## Adjusting the biaxial strain in the (0001) plane to reach a required band gap of Al2GeSnO6 (R3)

For Al2GeSnO6 (R3), the biaxial strain in the (0001) plane is sought at which the band gap comes to 3.00 eV (within 0.02 eV). Calculations with PBE0@PBE in GPAW 26.7.0 were used for this. The crystal structures had been relaxed beforehand with PBEsol, a different method from the one used here. The available settings are limited to -1.2, 0, +1.2 and +2.4 %.

A first calculation was made at +2.4 %, giving 2.94 eV.

+1.2 % was taken next, giving 3.04 eV. This follows because the first run, made at an extreme setting, was too low, so only settings on one side were left. No setting was found that meets the tolerance. The target of 3.00 eV lies between the results for the neighbouring settings +1.2 % and +2.4 %, but neither result falls within tolerance. The closest is +1.2 %, with 3.04 eV. A straight line between the two results reaches the target at about +1.7 %.